The aim is to find the pressure at which the shortest interatomic distance of Ca (fcc) reaches 3.639 Å, to within 0.010 Å. Calculations with PBE in the unnamed code are used for this. Runs can be performed only at -2, -1, 0, 0.3, 1.5, 1.8, 3, 4.2, 5, 9, 30, 45 and 60 GPa.

First run: 3.886 Å at 0.3 GPa. So far the value is too high. It is known that pressure usually brings the atoms closer together. Accordingly, 3 GPa is tried next and gives 3.730 Å. The straight line through the two most recent runs meets the target at about 4.58 GPa. At 4.2 GPa, the nearest setting, the result is 3.677 Å. A straight line through the last two runs reaches the target at about 5.06 GPa. The nearest available setting is 5 GPa, which gives 3.644 Å. The result is close enough to the target, and no further runs are needed.